## Which of the crystals with the rock-salt structure has the wanted density of states near the Fermi level?

Which of 10 crystals with the rock-salt structure has a density of states near the Fermi level of 0.733 states/eV per atom, within 0.020 states/eV per atom? We calculate the density of states near the Fermi level with PW91 in GPAW 26.7.0, one candidate at a time.

From earlier calculations, each candidate has the following mean nearest-neighbour distance:

```
candidate	mean nearest-neighbour distance (Å)
LaS	2.94
ZnSe	2.68
SnAs	2.90
LaTe	3.24
TiC	2.17
SnSb	3.09
SnP	2.79
ZrN	2.29
ScN	2.25
ZrB	2.45
```

For crystals with the rock-salt structure, earlier results link a larger mean nearest-neighbour distance to a higher density of states near the Fermi level in most cases. We let this steer the search.

Our first choice, SnAs, yields 0.329 states/eV per atom. Since the value lies below the target, we move to a larger mean nearest-neighbour distance and take LaTe, at 3.24 Å. It yields 0.727 states/eV per atom. That value matches the target, 0.733 states/eV per atom, and the search ends after two runs.